# Finding a crystal of the desired Drude plasma energy among crystals that contain titanium

The search covered 12 crystals that contain titanium, and the aim was a Drude plasma energy of 3.244 eV, within 0.200 eV. The Drude plasma energy was obtained for each candidate in turn with PBEsol in the unnamed code. Earlier calculations had already given the Fermi velocity for every candidate. These values are collected below.

```
candidate	structure	mean Fermi velocity (×10⁵ m/s)
TiTaN2	P-3m1	3.56
TiW3	P4/mmm	6.07
Zr2TiIn	P4/mmm	2.94
TiMo	P2_1/m	3.29
TiNbRuMo	F-43m	4.04
Ti2CN	R-3m	6.14
TiAlNiRh	P4mm	3.03
TiGa2	I4/mmm	4.58
TiWC	R3m	2.68
TiTaW2	P4/mmm	4.91
HfTiN2	P4/mmm	7.62
ZrTiC	R3m	3.31
```

Previous results had indicated that, among crystals that contain titanium, a higher Fermi velocity usually meant a higher Drude plasma energy, and candidates were chosen with this in view.

For ZrTiC, the first candidate, the Drude plasma energy was 3.557 eV. As the value was above the target, TiAlNiRh was calculated next, having a lower Fermi velocity, 3.03 ×10⁵ m/s. It gave 4.303 eV. The calculation for TiAlNiRh went against the rule of thumb and led away from the target. Evidently more than the Fermi velocity mattered. The search went on. Since the result was too high, the search moved to TiWC, a crystal with a lower Fermi velocity of 2.68 ×10⁵ m/s. Its value was 3.228 eV. The crystal examined last was accordingly the one being looked for.